# Volume per atom of MgGeAs2 (I-42d) as a function of share of As replaced by Sb

The aim of this series of runs is to find the share of As replaced by Sb at which the volume per atom of MgGeAs2 (I-42d) reaches 31.65 Å³, within 0.30 Å³. Each run is an r2SCAN calculation in VASP 6.6.1. Because runs are possible only at 0, 25, 50, 75 and 100 %, any setting outside this list lies beyond what the data set can address.

The search begins at 50 %, where the result is 27.85 Å³. The value is below the target. Since one run alone does not tell in which direction to go, a second one follows at 75 %, giving 29.60 Å³. The last step went in the right direction but not far enough, so the next run is made further on, at 100 %, and gives 31.44 Å³. This is within the tolerance of the target, so the search ended here after three runs.